### Matching a target effective electron mass within a set of crystals that contain bromine

Search among 10 crystals that contain bromine for an effective electron mass of 0.8 mₑ, within 0.1 mₑ. Method: rSCAN in VASP, one candidate per run. Before these calculations, all structures had been relaxed with PBEsol.

The band gap of each candidate is known from earlier calculations:

```
candidate  structure  band gap (eV)
AgBi2S3Br     P2_1/m          0.916
Rb2IBrO6         R3m          3.445
K4H3Br         Pm-3m          3.639
K2Na2Br2O     I4/mmm          1.571
KNa3Br2O        Immm          1.823
CsAu2Br3        Cmcm          1.692
CsBrF         I4/mmm          2.959
K3NaBr2O        I4mm          1.456
CsAg2Br3        Cmcm          2.631
K4HBr3         Pm-3m          3.896
```

The choice relies on earlier results for crystals that contain bromine: where the band gap is larger, the effective electron mass is mostly larger. Candidate 1, K3NaBr2O: effective electron mass 0.4 mₑ. Below target. CsAg2Br3, whose band gap is larger at 2.631 eV, gives 0.4 mₑ. That is too low. Next comes a crystal with a larger band gap: K4H3Br, at 3.639 eV. It gives 0.5 mₑ. The value is too low. K4HBr3, with a larger band gap of 3.896 eV, comes next and gives 0.8 mₑ. With a target of 0.8 mₑ, this crystal meets the criterion, and no further crystals are needed.